## Locating the biaxial strain in the (001) plane that yields a desired minimum direct gap for ZnCdP2S6 (C2)

The aim is a minimum direct gap of 2.483 eV (tolerance 0.020 eV) for ZnCdP2S6 (C2), to be reached by varying the biaxial strain in the (001) plane. Calculations use PBE+D3(BJ) in GPAW 26.7.0. The accessible settings are restricted to -2, -1, 0, +1 and +2 %.

At -2 %, the initial calculation yields 2.564 eV. The opening run at the edge of the range produced a value that is too high. With one side excluded, the search continues at 0 %, which yields 2.410 eV. A linear estimate from the last two points places the target near -0.9 %. We run the closest setting, -1 %, and obtain 2.493 eV. The search is complete after three runs, since this value matches the target within the tolerance.

For reference, each run is listed below in order of execution.

| strain (%) | minimum direct gap (eV) |
|---|---|
| -2 | 2.564 |
| 0 | 2.410 |
| -1 | 2.493 |